This search targets a bulk modulus of 139 GPa (within 4 GPa) among 12 crystals that contain magnesium. I calculate candidates one by one with MACE-MPA-0 in MACE.

Earlier calculations give the mean nearest-neighbour distance for each candidate, as summarised below.

```
candidate	mean nearest-neighbour distance (Å)
MgZn2CdO4 (P1)	2.0019
MgBe3O4 (Cm)	1.6901
MgCo2O3 (P3m1)	1.9964
MgFeS2O8 (C2/m)	1.5759
Mg6SO5 (P2/m)	2.1340
Mg2ZnCdO4 (Pm)	2.0102
Mg2Cd2SeS3 (Amm2)	2.5195
MgZn3Te2Se2 (Pm)	2.5575
MgIn2GeO6 (P-6m2)	1.9892
MgZn4CdO6 (R3)	2.0109
CsMg4As2P (P4/mmm)	2.8051
Mg2SeS (R-3m)	2.6639
```

Earlier results for crystals that contain magnesium show that those with a larger mean nearest-neighbour distance mostly have a lower bulk modulus. I use this trend to guide the choice of the next candidate.

1. I start with MgZn4CdO6, whose bulk modulus comes out as 114 GPa.
2. The result falls short of the target. I therefore choose MgIn2GeO6, whose mean nearest-neighbour distance is smaller at 1.9892 Å, and obtain 139 GPa.

This crystal matches the target of 139 GPa within the tolerance, so it is the one I was looking for. The search took two runs.